Task: find which of 12 crystals that contain indium has a mean nearest-neighbour distance of 2.78 Å, within 0.02 Å. The mean nearest-neighbour distance is calculated for one candidate at a time, with rev-vdW-DF2 in CP2K.

Known mean atomic mass for all candidates:

| candidate | mean atomic mass (u) |
|---|---|
| Li2InRh (F-43m) | 57.9 |
| Sc3Al2InN6 (P31m) | 32.3 |
| GaIn3Sb4 (P-43m) | 112.7 |
| Al3InAs4 (P2/m) | 61.9 |
| AlInTe2 (P-6m2) | 99.3 |
| In2S3 (R-3c) | 65.2 |
| InSbTe2Se (Imm2) | 114.2 |
| ZnGaInTe4 (I-4) | 108.6 |
| YInN2 (P4/mmm) | 57.9 |
| InGe2SbTe5 (R3m) | 113.3 |
| InGe2BiTe5 (R3m) | 123.0 |
| InCuAg2 (P3m1) | 98.5 |

Guide for the choice: among crystals that contain indium, a higher mean atomic mass has mostly come with a larger mean nearest-neighbour distance in earlier results.

Run 1 is Al3InAs4. The mean nearest-neighbour distance comes out at 2.66 Å. Too low. We choose In2S3, with a higher mean atomic mass of 65.2 u. It gives 2.58 Å. The result for In2S3 moved away from the target, against the rule of thumb. The mean atomic mass does not decide alone. The search continues. Since the value lies below the target, the search picks AlInTe2, whose mean atomic mass of 99.3 u is higher. It gives 2.74 Å. Linear estimate from the last two results: mean atomic mass near 107.8 u. Closest remaining candidate: ZnGaInTe4, at 108.6 u. Result: 2.71 Å. ZnGaInTe4 breaks the rule of thumb. Its result is further from the target, so the mean atomic mass alone is not enough. The search continues. To bring the value up, a higher mean atomic mass was needed. InSbTe2Se, at 114.2 u, was calculated and returned 3.06 Å. The last two results, on a straight line, point to a mean atomic mass of about 109.7 u. GaIn3Sb4 (112.7 u) is nearest and gives 2.78 Å. Result accepted: GaIn3Sb4, with 2.78 Å. Total: six runs.